The aim is a crystal with a mean nearest-neighbour distance of 2.2480 Å, within 0.0200 Å, chosen from 12 crystals of space group P3m1. Candidates are calculated one by one with SevenNet-0 in SevenNet 0.13.0.

I already know the mean atomic mass of all candidates. Here it is:

| candidate | mean atomic mass (u) |
|---|---|
| MgZn2SeS2 | 49.7 |
| Al2GaBBi4 | 121.3 |
| Al2NiCu | 44.1 |
| Fe2Co5Pt3 | 99.2 |
| Al4Bi2SbP | 84.8 |
| Mg2ZnCd3Se2S4 | 61.5 |
| ScAlInN3 | 38.1 |
| YAlInN3 | 45.5 |
| TiNbCrN3 | 39.1 |
| YAl3N4 | 28.2 |
| GeSn | 95.7 |
| Zn3CdSe4 | 78.1 |

Earlier results tell me that, for crystals of space group P3m1, the mean nearest-neighbour distance mostly follows the mean atomic mass. This guides which candidate I try next. The first candidate is TiNbCrN3. It gives 2.1229 Å. That is too low, so I turn to a crystal with a higher mean atomic mass: Mg2ZnCd3Se2S4, at 61.5 u. It gives 2.5038 Å. A straight line through the last two results puts the target at a mean atomic mass of about 46.5 u. Of the crystals left, YAlInN3 comes nearest, at 45.5 u, and it gives 2.2603 Å. This is near enough to 2.2480 Å, and I take this crystal as the one sought.